## Which of the crystals of space group I4/mmm has the wanted density

Among 10 crystals of space group I4/mmm, which one has a density of 6.0 g/cm³ (within 0.4 g/cm³)? We compute candidates singly with mBEEF in VASP 6.6.1. Each candidate comes with a known mean atomic mass, listed below.

```
candidate  mean atomic mass (u)
Sr2TiO4                    41.0
TiAl3                      32.2
AlAu2                     140.3
Ti3VC4                     30.3
Hf6Ta                     178.8
Al3W                       66.2
Ti2Ta3                    127.7
Ta3Nb2                    145.7
TaNb6                     105.5
Au2Sn                     170.9
```

Earlier results for crystals of space group I4/mmm show that those with a higher mean atomic mass mostly have a higher density. We use this to guide the choice.

1. First we compute Ta3Nb2 and find a density of 13.9 g/cm³.
2. Too high, so we turn to a lower mean atomic mass and pick Sr2TiO4 (41.0 u). The result is 4.9 g/cm³.
3. Fitting a straight line to the last two results places the target at a mean atomic mass of about 53.8 u. Al3W, at 66.2 u, is the closest of those left, and its result is 7.5 g/cm³.

To meet the target of 6.0 g/cm³, the wanted crystal should have a mean atomic mass between 41.0 u and 66.2 u, as the rule and the results so far indicate. No candidate that remains untried lies there. The search ends with Sr2TiO4 nearest, at 4.9 g/cm³.